Using UPET 0.3.1 at the PET-OMat-S level, we calculate the bulk modulus of 11 crystals of four elements one at a time until a value of 80.92 GPa, within 5.00 GPa, is found.

Earlier calculations provide the volume per atom for every candidate, as summarised in the following table.

| candidate | volume per atom (Å³) |
|---|---|
| Zr4Nb2C3N3 (Pm) | 12.082 |
| V2NiPtSi4 (Pm) | 13.947 |
| ZrCo6Si2Ge4 (P-6m2) | 12.851 |
| Sr4NbSbS8 (C2/m) | 26.633 |
| PtSnPb4C4 (P3m1) | 20.203 |
| ZnCdCo2O4 (Cm) | 13.414 |
| Ga3In2BSb6 (Pmm2) | 29.743 |
| Mn2Ni3Pd2Pt (Pmm2) | 13.241 |
| Be3Cd3TeS5 (P3m1) | 21.265 |
| SrEuMg4Sb4 (P2/m) | 30.311 |
| Al2Ga2BiAs3 (Fmm2) | 25.844 |

Among crystals of four elements, previous calculations show that a larger volume per atom generally accompanies a lower bulk modulus. The selection is informed by this correlation. The first candidate, Al2Ga2BiAs3, gives a bulk modulus of 53.15 GPa. As this falls short of the target, a crystal with a smaller volume per atom is chosen next: Be3Cd3TeS5, with 21.265 Å³, which gives 57.20 GPa. The result is below the target, so PtSnPb4C4, with a smaller volume per atom of 20.203 Å³, is calculated next and gives 79.39 GPa. This crystal therefore meets the criterion of 80.92 GPa, and the search concludes after three runs.